## Locating a wanted volume per atom among crystals that contain yttrium

For 12 crystals that contain yttrium I look for a volume per atom of 13.6 Å³, allowing 0.4 Å³. The volume per atom is calculated in VASP with PBE, one candidate after another.

The table below gives the known mean atomic mass of all candidates.

```
candidate	structure	mean atomic mass (u)
La2YScO6	P-3m1	51
Y2Sc3GaN6	Cm	39
Y3Ag3Si2Pb	P-6	95
Y4Mn3Ga16	P4/mmm	71
Y4SbClO4	P2/m	58
YNi5Sb	Pnma	72
Y2Ni3S2	R-3m	60
LiY2Zn8In	Pmmm	69
La2YAlO6	R-3	49
YCo5	P6/mmm	64
Y3Sc2AlN6	P2/m	39
YZn	CsCl type	77
```

In earlier results for crystals that contain yttrium, crystals with a higher mean atomic mass mostly had a larger volume per atom. I rely on this when picking the next candidate. I start with Y3Sc2AlN6 and obtain 12.7 Å³. The result stays under the target, so the next candidate should have a higher mean atomic mass. For La2YScO6, with 51 u, I get 16.5 Å³. Since the result lies above the target, I choose a candidate with a lower mean atomic mass. It is La2YAlO6 (49 u), and the result is 13.3 Å³. This crystal meets the target of 13.6 Å³, so the search ends here.